The aim here is to find the biaxial strain in the (001) plane for which SiGe5N8 (I-4) has a mean nearest-neighbour distance of 1.815 Å, within 0.001 Å, using PBE calculations in VASP. Runs are limited to -2, -1, 0, +1 and +2 %, and no intermediate settings are available.

The initial calculation at +2 % yields 1.827 Å. So far the value is too high. It is known that stretching a crystal usually moves its atoms apart. The search therefore moves to 0 %, which gives 1.819 Å.

The last two results define a straight line that meets the target at about −1.0 %. At −1 %, the nearest setting available, the value is 1.815 Å. The deviation from the target is now within the tolerance. In all, three runs were made.